**Selecting from crystals of space group R-3m by Young's modulus**

This search goes through 11 crystals of space group R-3m to find one with a Young's modulus of 133 GPa within 10 GPa. The calculations use rev-vdW-DF2 in CP2K, one crystal at a time.

The following table lists the mean nearest-neighbour distance of each candidate, taken from earlier calculations.

```
candidate  mean nearest-neighbour distance (Å)
YAlN2                                     2.22
CdCl2                                     2.68
CsSr4                                     4.28
Sb2S3                                     2.76
ZrTaC2                                    2.26
Ge2SeS                                    2.78
CdBr2                                     2.83
CdI2                                      3.04
SrHfN2                                    2.35
Ti2Si                                     2.47
Sc2Te2Se                                  2.83
```

For crystals of space group R-3m, previous results indicate that the Young's modulus is mostly lower where the mean nearest-neighbour distance is larger. This trend is used to choose candidates. Starting with CdI2, we obtain a Young's modulus of 22 GPa. The result lies below the target. We therefore move to a smaller mean nearest-neighbour distance and calculate CdCl2 (2.68 Å), which yields 27 GPa. To bring the value up, we go to a smaller mean nearest-neighbour distance. The candidate ZrTaC2, at 2.26 Å, gives 498 GPa. From a linear estimate through the last two results, the target lies near a mean nearest-neighbour distance of 2.59 Å. The closest remaining candidate is Ti2Si, at 2.47 Å, which gives 92 GPa. A straight line through the last two results places the target at a mean nearest-neighbour distance of about 2.45 Å. The closest remaining candidate is SrHfN2 (2.35 Å), which gives 288 GPa. Taken together, the results and the search rule indicate that the wanted crystal should have a mean nearest-neighbour distance in the range from 2.35 Å to 2.47 Å. None of the untried candidates has a mean nearest-neighbour distance in this range, so the search stops here. Of all crystals computed, Ti2Si came closest, with 92 GPa.